The formation energy of Ti3Co3Si2Ge (P-6) is to be brought to -0.7497 eV/atom, within 0.0007 eV/atom, by choosing the share of Co replaced by Ni. Each run is a MACE-MPA-0 calculation in MACE 0.3.16. We may carry out runs at 0, 33.3, 66.7 and 100 % and at no intermediate or additional settings.

At 33.3 % the result is -0.7427 eV/atom. Since the result exceeds the target and one run gives no direction, we next try 0 % and obtain -0.7334 eV/atom. A straight line through the last two runs reaches the target at about 58 %. The nearest available setting is 66.7 %, which gives -0.7477 eV/atom. Since the last step did not go far enough, 100 % is tried next, giving -0.7495 eV/atom. This falls within the tolerance, which ends the search.